Finding the share of Ga replaced by Al that gives GaAs (zinc blende) a target volume per atom

At which share of Ga replaced by Al does the volume per atom of GaAs (zinc blende) reach 22.91 Å³, within 0.01 Å³? Calculations with AM05 in VASP 6.6.1 answer this. Calculations are available only at the following settings: 0, 25, 50, 75 and 100 %.

The search begins at 75 %, with a result of 22.96 Å³. The value is above the target, but the direction is not yet known, so we try 100 %. This gives 23.00 Å³. A straight line through the last two runs reaches the target at about 44 %. The nearest available setting is 50 %, which gives 22.91 Å³. With this value inside the tolerance, no further runs are needed.